Locating the strain along [110] under uniaxial stress at which WO3 (ReO3 type) attains a given minimum direct gap

The aim was to find the strain along [110] under uniaxial stress for which WO3 (ReO3 type) has a minimum direct gap of 1.535 eV, to a tolerance of 0.020 eV. Calculations were carried out with PBE in Quantum ESPRESSO. Runs are available at -3, -2, -1 and 0 % and at no other settings.

The first run was performed at 0 % and gave 1.681 eV.

An extreme setting was used for the first run, and its value exceeded the target. The remaining candidates therefore all lay to one side of it. Moving to -1 % gave 1.643 eV.

A straight line through the last two points reaches the target at about -3.8 %. The nearest available setting is -3 %, which gave 1.507 eV.

With the target bracketed by the runs at -3 % and -1 %, the next point was taken at -2 %, giving 1.582 eV.

Although the target of 1.535 eV is bracketed by the results for -3 % and -2 %, two neighbouring settings, neither lies within the tolerance, so the search stops without a match. The closest result is 1.507 eV, obtained with -3 %. Interpolating linearly, the target would be reached at roughly -2.6 %.

The table below lists all runs described above in the order in which they were carried out.

```
strain (%)  minimum direct gap (eV)
0                             1.681
-1                            1.643
-3                            1.507
-2                            1.582
```